We calculate the minimum direct gap of 12 crystals that contain niobium one by one with WC in GPAW 26.7.0 until one lands within 0.100 eV of 3.648 eV. These calculations use structures previously relaxed with PBEsol. We have the mean atomic mass for all candidates in advance, as listed here.

| candidate | mean atomic mass (u) |
|---|---|
| Sr2NbSbO6 (Pmm2) | 48.59 |
| ScNbF8 (Amm2) | 28.98 |
| LiNbO3 (R3c) | 29.57 |
| Na3NbS4 (P-43m) | 36.26 |
| Nb2O5 (I4/mmm) | 37.97 |
| NaNbO3 (Cmcm) | 32.78 |
| NbN (I4_1md) | 53.46 |
| MgNb2O6 (C2/m) | 34.01 |
| NbCu3S4 (P-43m) | 51.47 |
| NbSbO4 (P2_1/c) | 46.44 |
| NbGaF8 (Cmmm) | 31.46 |
| Ta3NbO10 (Amm2) | 56.84 |

For crystals that contain niobium, earlier results link a higher mean atomic mass to a smaller minimum direct gap in most cases, and the search follows this trend. The search begins with NaNbO3. Its minimum direct gap comes out at 1.801 eV. Too low. The next choice is ScNbF8, with a lower mean atomic mass of 28.98 u, and it returns 4.215 eV. The straight line through the two latest results hits the target near a mean atomic mass of 29.87 u. LiNbO3, at 29.57 u, is the nearest remaining choice and returns 3.494 eV. After three runs, the search stops with no hit. The rule that guides it points to a mean atomic mass from 28.98 u to 29.57 u, and the remaining candidates all lie outside that window. LiNbO3 comes closest, with 3.494 eV.